The aim is to identify which of 10 crystals that contain tin has a density of states near the Fermi level of 0.27 states/eV per atom, within 0.02 states/eV per atom. The density of states near the Fermi level is calculated for one candidate at a time, using rev-vdW-DF2 in CP2K. Prior to these calculations, all structures were relaxed with r2SCAN+rVV10.

For all candidates, the mean atomic mass is available in advance. The values are as follows.

| candidate | mean atomic mass (u) |
|---|---|
| WSnTe4 (P3m1) | 135.5 |
| Si2SnC3 (P3m1) | 35.2 |
| Sn2TeSe3 (P3m1) | 100.3 |
| HfSnTe2Se2 (P3m1) | 118.4 |
| WSnSe2S2 (P3m1) | 87.4 |
| SnTeSe (P6_3mc) | 108.4 |
| ReSnTe4 (P3m1) | 135.9 |
| WSnSe4 (P3m1) | 103.1 |
| MoSnTe4 (P3m1) | 120.8 |
| Si4Ge2SnC3 (Imm2) | 41.2 |

In earlier results for crystals that contain tin, those with a higher mean atomic mass have mostly shown a higher density of states near the Fermi level. The search makes use of this relation when selecting candidates. Starting with ReSnTe4, the result obtained is 0.86 states/eV per atom. The value lies above the target. The search therefore moves to Si4Ge2SnC3, whose mean atomic mass of 41.2 u is lower, and obtains 0.16 states/eV per atom. Being below the target, this result points to a crystal with a higher mean atomic mass. WSnSe2S2, whose mean atomic mass is 87.4 u, gives 0.26 states/eV per atom. This crystal is therefore the one sought, and the search ends after three runs.